Which biaxial strain in the (0001) plane gives SnO2 (P6_3mc) a minimum direct gap of 0.831 eV, within 0.050 eV, is the question here, and calculations with LDA (VWN) in FLEUR settle it. The structures we use had previously been relaxed with a different method, PBE+D3(BJ). Runs are available at 0, +1.5, +3 and +4.5 % and at no other settings.

A first run at +1.5 % returns 1.168 eV. This is too high, and a single run does not show which way to go, so a second run follows at +3 %. It gives 0.812 eV. This is within the tolerance of the target value, so the search ends. From an interpolation between the runs, exactly 0.831 eV falls at about +2.92 %.